This search goes through 13 crystals of space group I-4m2 until one reaches a minimum direct gap of 5.8 eV within 0.2 eV. Calculations use r2SCAN in the unnamed code, one candidate at a time.

For each candidate, the formation energy is already known from previous calculations:

| candidate | formation energy (eV/atom) |
|---|---|
| Zn3Hg2SeS4 | −0.6648 |
| LuScAs2O8 | −2.5240 |
| Sc2GeTe2S2 | −1.1529 |
| MgZn4S5 | −1.1238 |
| NbGaO4 | −2.4887 |
| ZrHfSi2O8 | −3.4377 |
| HfTiSi2S8 | −1.0497 |
| Mg2Zn2CdS5 | −1.2155 |
| ZnCd2Se2S | −0.8007 |
| BeCd2Se2S | −0.7833 |
| Cd5TeSe2S2 | −0.7323 |
| Ti2SiGeO8 | −2.7279 |
| GaIn2N3 | −0.2264 |

Earlier results for crystals of space group I-4m2 show that those with a higher formation energy mostly have a smaller minimum direct gap. This guides the choice of the next candidate.

We start with Mg2Zn2CdS5. Its minimum direct gap comes out as 2.6 eV. The value falls short. Ti2SiGeO8, with a lower formation energy of −2.7279 eV/atom, is tried next and gives 3.1 eV. That is too low, so a crystal with a lower formation energy comes next: ZrHfSi2O8, with a formation energy of −3.4377 eV/atom. It gives 5.7 eV. It is the crystal that was looked for, found after three runs.